Goal: among 8 crystals of two elements, one with an effective electron mass of 0.373 mₑ, within 0.008 mₑ. Candidates run one by one with WC in Quantum ESPRESSO 7.5. Before these runs, each structure was relaxed with PBEsol. Each candidate already has a calculated band gap, listed below.

\begin{tabular}{lr}
\hline
candidate & band gap (eV) \\
\hline
GaP (zinc blende) & 1.427 \\
HfO2 (P2\_1/c) & 3.998 \\
GeO2 (P3\_221) & 3.368 \\
B6Sb (R-3m) & 2.030 \\
InP (zinc blende) & 0.524 \\
B6P (R-3m) & 2.395 \\
SiGe (P-3m1) & 0.388 \\
SnO2 (P3\_221) & 1.720 \\
\hline
\end{tabular}

The choice is guided by earlier results for crystals of two elements: where the band gap is larger, the effective electron mass is mostly larger.

Run 1 is InP, with effective electron mass at 0.042 mₑ. That is too low, so the next candidate has a larger band gap: SnO2, with 1.720 eV. It gives 0.311 mₑ. Linear estimate from the last two results: band gap about 1.996 eV. Closest remaining is B6Sb, at 2.030 eV, giving 0.219 mₑ. B6Sb moved away from the target, against the rule of thumb, so band gap is not all that counts. The search continues. With the result too low, B6P is chosen for its larger band gap of 2.395 eV. It returns 0.374 mₑ. That meets the target. The search ends with this crystal after four runs.